We want the strain along [1-100] under uniaxial stress at which SiC (P6_3mc) has a maximum zone-centre phonon frequency without LO shift of 899 cm⁻¹, give or take 1 cm⁻¹. The runs below use PBEsol in the unnamed plane-wave code. You can't pick an arbitrary value here. Runs are possible only at 0, +0.8, +1.6 and +2.4 %.

The first run, at 0 %, gives 908 cm⁻¹. Too high on the first try, and that try was already at one end of the range. So the remaining candidates all lie on one side, and the next run uses +1.6 %, giving 902 cm⁻¹. The linear estimate through the last two runs is about +2.40 %. Running the nearest setting, +2.4 %, gives 899 cm⁻¹. The result is within the tolerance around the target, which ends the search after three runs.